We look for an ionisation energy of 5.685 eV, within 0.060 eV, among 10 films with (11-20) faces. Each candidate is calculated separately. The method is PBEsol, the program SIESTA 5.4.2. The atomic positions and cells had been relaxed with PBE before these runs. The table shows the band gap for each candidate. These values come from earlier calculations.

```
candidate          crystal structure             film  band gap (eV)
GaAlN2(11-20)                   P3m1            7.9 Å          2.082
GaAlAs2(11-20)                  P3m1            8.1 Å          1.607
AlGaAsN(11-20)                  P3m1            7.2 Å          0.500
Si2Ge(11-20)                    P3m1  7.9 Å, H-capped          1.199
ZnSiN2(11-20)                   P3m1            4.6 Å          1.187
LiBC(11-20)                 P6_3/mmc            5.5 Å          0.756
ZrSiC2(11-20)                    R3m            9.9 Å          0.736
MgZnO2(11-20)                    R3m            8.2 Å          1.960
AlIn2Sb2As(11-20)               P3m1            4.5 Å          1.392
Li2TaNbO6(11-20)                 R-3            7.8 Å          2.594
```

For films with (11-20) faces, earlier results link band gap and ionisation energy. Where the band gap is larger, the ionisation energy is mostly higher too. This helps us pick candidates. The search begins with ZrSiC2(11-20), which gives 3.333 eV. The value is below the target. Next comes Li2TaNbO6(11-20), whose band gap is larger at 2.594 eV. The result is 6.798 eV. Linear estimate puts the band gap at about 1.997 eV, so MgZnO2(11-20) (1.960 eV) is next. It gives 5.293 eV. The straight line through the last two results reaches the target at a band gap of about 2.125 eV, and GaAlN2(11-20) (2.082 eV) is closest among those left. It gives 5.701 eV. With this crystal the search is complete.